Progress on finding a wanted density among crystals that contain palladium

We search 11 crystals that contain palladium for one with a density of 13.66 g/cm³, within 0.30 g/cm³, and calculate the density with PBEsol in SIESTA for one candidate at a time. Each candidate comes with a known mean atomic mass, listed below.

| candidate | mean atomic mass (u) |
|---|---|
| Mn3PdN (Pm-3m) | 57 |
| FeNiPdPt (Pmmm) | 104 |
| CaPd5 (P6/mmm) | 95 |
| MnPd (CsCl type) | 81 |
| NiPdSi2 (P2_1/m) | 55 |
| NiPdPtRu3 (Pmm2) | 111 |
| HfPd3 (Cu3Au type) | 124 |
| AuPd3 (Cmmm) | 129 |
| Pd2PbO3 (Cmmm) | 78 |
| HfTiZnPd (P4/mmm) | 100 |
| TiPdSi2 (Pmn2_1) | 53 |

The search relies on earlier results for crystals that contain palladium, in which a higher mean atomic mass mostly comes with a higher density. Our first calculation, for MnPd, yields a density of 9.22 g/cm³. The result is too low, so we move to a crystal with a higher mean atomic mass: AuPd3, with 129 u. It gives 14.15 g/cm³. The linear estimate through the last two points is a mean atomic mass of 124 u. The nearest candidate still open is HfPd3, with 124 u. The result is 13.41 g/cm³. This is the crystal in question, and the search ends after three runs.